A target surface energy among films with (11-20) faces

The search covers 12 films with (11-20) faces for a surface energy of 1.539 J/m², within 0.040 J/m². Each candidate is run separately with PET-OMat-S+D3(BJ) in UPET 0.3.1. The table lists the mean nearest-neighbour distance of each candidate, as known from earlier calculations.

| candidate | crystal structure | film | mean nearest-neighbour distance (Å) |
|---|---|---|---|
| Ga2AsP(11-20) | R3m | 8.0 Å | 2.37 |
| CaBe2As2(11-20) | P-3m1 | 11.4 Å | 2.38 |
| CdTe(11-20) | wurtzite | 7.0 Å | 2.79 |
| BeO(11-20) | wurtzite | 5.4 Å | 1.56 |
| AgBiS2(11-20) | R-3m | 6.2 Å | 2.46 |
| NaCoO2(11-20) | R-3m | 5.8 Å | 1.97 |
| Al2InP3(11-20) | P3m1 | 4.0 Å | 2.34 |
| GaAlP2(11-20) | R3m | 7.7 Å | 2.34 |
| Al2AsP(11-20) | R3m | 5.9 Å | 2.36 |
| AlGa2In2P5(11-20) | R3m | 4.0 Å | 2.37 |
| CdZnS2(11-20) | P3m1 | 9.8 Å | 2.38 |
| Al2Ga2InP5(11-20) | R3m | 5.9 Å | 2.36 |

For films with (11-20) faces, earlier results suggest that the surface energy is mostly lower where the mean nearest-neighbour distance is larger, so the choice follows the mean nearest-neighbour distance.

Al2InP3(11-20) comes first. Its surface energy is 0.832 J/m².

Since the result falls short of the target, the next candidate is chosen with a smaller mean nearest-neighbour distance. This is NaCoO2(11-20), with a mean nearest-neighbour distance of 1.97 Å, and its calculation yields 1.540 J/m².

This crystal is the one the search was looking for.